We look for an electron affinity of 5.7 eV, within 0.1 eV, among 8 single layers that contain bromine. One crystal is calculated at a time. The method is PBE, and the program is ABINIT. Before these calculations, all structures had been relaxed with PBEsol.

Each candidate has a known band gap from previous calculations. The table shows these values.

```
candidate,band gap (eV)
ZnSnI4Br2,1.227
CuBr,1.616
AgBr,1.837
BiSbBr6,2.586
LiBr,5.420
CoBr2,0.292
AuBr,0.309
ZnSnBr6,2.118
```

The choice of candidate relies on earlier results for single layers that contain bromine. In those results, the electron affinity is mostly smaller where the band gap is larger.

The search starts with CuBr. The result is 3.5 eV. The value is too low. The next crystal, CoBr2, has a smaller band gap of 0.292 eV. The result is 5.6 eV. This crystal is the one that was searched for.